Calculations with PBEsol in GPAW serve to find the biaxial strain in the (001) plane that brings the band gap of PbCl2 (Pnma) to 3.520 eV, to within 0.010 eV. The calculations rest on structures relaxed earlier with r2SCAN. Calculations are available only at 0, +1.5, +3 and +4.5 %, so the answer must be chosen from these settings.

A first calculation at 0 % yields 3.708 eV. The value from the first run, made at a limiting setting, exceeds the target. The search therefore continues on the only side left, where +3 % gives 3.589 eV. A straight line through the last two runs reaches the target near +4.7 %. The nearest available setting, +4.5 %, gives 3.518 eV. With this result inside the tolerance, the search stops.